Going through films that contain indium for one with the wanted band gap

Goal: find which of 16 films that contain indium has a band gap of 0.734 eV, within 0.080 eV. We calculate the band gap one candidate at a time with PBEsol in the unnamed code.

Below is the mean nearest-neighbour distance per candidate, as found in earlier calculations.

```
candidate,crystal structure,film,mean nearest-neighbour distance (Å)
Hf2ZnIn4(100),–,"10 Å, Zn at the surface",2.8828
GaInF6(11-20),R-3,10.3 Å,1.8897
In6SbAs2P3(10-10),P31m,6.4 Å,2.5636
GaIn4Sb5(11-20),R3m,4.6 Å,2.7316
InS(010),Pnnm,16.0 Å,2.5519
AlIn2Cu3O6(100),C2/m,10.1 Å,1.8775
AlInAsP(11-20),R3m,12.2 Å,2.4366
Al3InBAs5(11-20),R3m,3.9 Å,2.2997
AlIn4Sb2P3(010),R3m,6.4 Å,2.5370
InSe(010),Pnnm,22.1 Å,2.6757
AlGaIn2As4(010),Cm,4.2 Å,2.4539
Y4InAgHg2(11-20),R-3m,12.9 Å,3.0830
In2CS(11-20),P3m1,7.6 Å,2.2347
InBiO3(11-20),R3c,8.8 Å,2.1251
GaInTe2(11-20),R-3m,6.3 Å,2.8013
MnInCu4(10-10),P6_3mc,12.7 Å,2.5120
```

In earlier results for films that contain indium, those with a larger mean nearest-neighbour distance mostly showed a smaller band gap. So we lean on the mean nearest-neighbour distance when choosing. We started with InSe(010). Its band gap comes out at 0.000 eV. That falls short. Trying a smaller mean nearest-neighbour distance with AlGaIn2As4(010) (2.4539 Å) gives 1.579 eV. Going by a linear estimate, the target sits at a mean nearest-neighbour distance of about 2.5726 Å. We ran In6SbAs2P3(10-10) (2.5636 Å), the closest left, and got 0.854 eV. Stopping the search for now, with the target of 0.734 eV not reached. Based on the rule behind the search and the results in hand, the crystal would need a mean nearest-neighbour distance in the range 2.5636 Å to 2.6757 Å, and none of the remaining candidates is in that range. The closest value came from In6SbAs2P3(10-10): 0.854 eV.